At which pressure does the minimum direct gap of Zr2Al2O7 (C2/m) reach 3.377 eV, to within 0.008 eV? Calculations with PBEsol in VASP can answer that. The search is confined to 0, 4, 8 and 12 GPa, as these are the only settings at which runs can be made.

The first run, at 8 GPa, gives 3.406 eV. That is too high, and one run does not show which way to go, so a second run is made at 4 GPa. It gives 3.425 eV.

A linear estimate puts the target at about 14.1 GPa. With 12 GPa as the closest available setting, the calculation returns 3.379 eV. At 12 GPa, with 3.379 eV, the target of 3.377 eV is reached within the tolerance.